Calculations with GLLB-SC in GPAW seek the strain along [100] under uniaxial stress at which the minimum direct gap of Si3Ge2SnN8 (C2/m) equals 2.71 eV, within 0.02 eV. The calculations used structures relaxed beforehand with PBEsol. Runs can be made at 0, +1.2, +2.4 and +3.6 % only.

The first run, at 0 %, gives 2.86 eV. A result that is too high at an extreme setting leaves settings on one side only. The search therefore continued with +2.4 %. This run gave 2.57 eV. A straight line through the last two runs reaches the target at about +1.2 %. The nearest available setting is +1.2 %. It gives 2.71 eV. The result lies within the tolerance. No further runs were needed.